## A prescribed mean nearest-neighbour distance for TiN (rock salt) and the thickness of a film with (110) faces required to reach it

The aim is to find the thickness of a film with (110) faces that brings the mean nearest-neighbour distance of TiN (rock salt) to 2.0373 Å, within 0.0020 Å. This is done by a sequence of calculations with PET-OMAD-S in UPET 0.3.1. The settings open to calculation are restricted to 5.9, 7.4, 8.9 and 10.4 Å.

The first run, at 8.9 Å, gives 2.0300 Å.

The result lies below the target, and one run does not indicate the direction of change. A second run is therefore made at 10.4 Å, giving 2.0386 Å. Since this falls within the tolerance, the search is complete, two runs having been made.